**Matching a chosen ionisation energy within a set of films with (110) faces that contain oxygen**

We calculate the ionisation energy of 12 films with (110) faces that contain oxygen with PBEsol in the unnamed code, one candidate at a time, until one comes within 0.100 eV of 4.461 eV. The table below lists the band gap of each candidate, taken from earlier calculations.

| candidate | crystal structure | film | band gap (eV) |
|---|---|---|---|
| MgZn4O5(110) | I4/mmm | 8.5 Å | 1.12 |
| ScTaO4(110) | P2/c | 3.7 Å | 3.65 |
| In2Ge2O7(110) | C2/m | 10.5 Å | 1.69 |
| Hf2SO3(110) | – | 11 Å, S at the surface | 0.25 |
| MgVO3(110) | Cmcm | 9.3 Å | 0.44 |
| Th5Si5S4O16(110) | – | 13 Å, S at the surface | 2.08 |
| NiMoO4(110) | Cmcm | 4.7 Å | 0.16 |
| Sc2Si2O7(110) | C2/m | 5.1 Å | 3.74 |
| NbBiO4(110) | Cmc2_1 | 11.3 Å | 2.68 |
| MgO(110) | rock salt | 11.9 Å | 2.15 |
| Ca2Ti2MnO8(110) | C2/m | 5.2 Å | 1.64 |
| MoSnO4(110) | I4_1md | 4.7 Å | 2.82 |

Previous results for films with (110) faces that contain oxygen show ionisation energy mostly increasing with band gap, so the candidates are chosen with that in mind.

We start with Th5Si5S4O16(110), which gives 5.951 eV. That is too high, so we move to a crystal with a smaller band gap: MgVO3(110), at 0.44 eV. It gives 3.897 eV. The last two results, joined by a straight line, point to a band gap near 0.89 eV. Running MgZn4O5(110), whose band gap of 1.12 eV is the nearest among those left, gives 5.014 eV. The search ends here without a match. Based on the results so far and the rule that guided the search, the wanted crystal should have a band gap between 0.44 eV and 1.12 eV, but none of the untried candidates falls in that range. The closest result came from MgZn4O5(110), at 5.014 eV.